Calculations with r2SCAN+D3(BJ) in the unnamed code determine at which biaxial strain in the (11-20) plane the density of MoSe2 (P6_3/mmc) reaches 6.785 g/cm³, to within 0.030 g/cm³. The accessible settings are limited to -3, -1.5, 0, +1.5 and +3 %.

The search starts at +1.5 %, which gives 6.693 g/cm³. The current value is too low, and stretching a crystal usually lowers its density. This points to -1.5 % as the next setting. It gives 7.041 g/cm³. The target lies between the results at -1.5 % and +1.5 %, so the next run is at 0 %. It gives 6.865 g/cm³. No available setting reaches 6.785 g/cm³ within tolerance. The target lies between the results for 0 % and +1.5 %, and 0 % is the closer, at 6.865 g/cm³. A linear estimate places the target at about +0.7 %.